I wanted one of 11 crystals of three elements with a minimum direct gap of 2.187 eV, within 0.200 eV. The candidates were calculated one by one with r2SCAN in GPAW.

These are the volume per atom values from earlier calculations, one per candidate:

```
candidate  structure  volume per atom (Å³)
MgZnSe2         P3m1                  24.5
Hf3Ge3N8          C2                  12.5
Ba2SiO4         Pnma                  16.2
Zn3HgSe4        P3m1                  24.3
YTlSe2        I4/mcm                  29.9
Hf4GeSn3       P-43m                  32.9
Li3ClO         Pm-3m                  11.7
B2AsP             Pm                  12.7
TiSiO4         P-3m1                  20.3
NaAgSe        P4/nmm                  23.4
ZnCdTe2        I-42d                  31.4
```

Earlier results for crystals of three elements show that a larger volume per atom mostly goes with a smaller minimum direct gap, so that's a useful guide for picking the next candidate.

Starting with Li3ClO, the calculated minimum direct gap is 5.561 eV. Too high. Moving to a larger volume per atom, the next candidate is MgZnSe2 (24.5 Å³), which gives 2.244 eV. So the answer is MgZnSe2, with 2.244 eV (2.187 eV wanted), found after two runs.